Finding a crystal with a target minimum direct gap among crystals that contain tellurium

Among 12 crystals that contain tellurium, which has a minimum direct gap of 0.897 eV, within 0.040 eV? To find out, we calculated the minimum direct gap of one candidate at a time with HSE06@PBE in GPAW. Before these calculations, the structures were relaxed with a different method, PBE.

Before the search, the mean atomic mass of each candidate was already available. It is listed below.

| candidate | mean atomic mass (u) |
|---|---|
| KAuTe5 (Ibam) | 124.9 |
| KNaTe2H2 (Pm) | 53.2 |
| AgTe (Pnma) | 117.7 |
| Zn2TeSe (P-4m2) | 84.3 |
| ZnIn2Te4 (I-4) | 115.1 |
| Cd4Te3S (P-4m2) | 108.1 |
| MgCdTe2 (P3m1) | 98.0 |
| LiSbTe2 (R-3m) | 96.0 |
| Zn3CdTe4 (Amm2) | 102.4 |
| ZnCdTe2 (P6_3mc) | 108.2 |
| As2Te3 (C2/m) | 106.5 |
| Tl2CdGeTe4 (I-42m) | 138.0 |

For crystals that contain tellurium, earlier results indicate that the minimum direct gap is mostly smaller where the mean atomic mass is higher. The choice of candidates follows this trend.

The first candidate is MgCdTe2, whose minimum direct gap comes out as 1.946 eV.

This is above the target, so we turned to Tl2CdGeTe4, whose mean atomic mass of 138.0 u is higher. Its result is 0.892 eV.

This crystal satisfies the target of 0.897 eV, which ends the search.